This report tracks a search: we vary the strain along [1-100] under uniaxial stress for Te (P3_121) until its uniaxial stress reaches -0.8 GPa within 0.1 GPa, calculating with LDA in SIESTA. At present the workflow accepts just the settings -2, -1, +1 and +2 %.

The first run, at +1 %, gives 0.4 GPa.

The last run leaves the value too high. It is known that more stretching needs more tensile stress. Accordingly, the next run takes -2 %, giving -0.8 GPa. The result matches -0.8 GPa within the tolerance, and the search stops after two runs.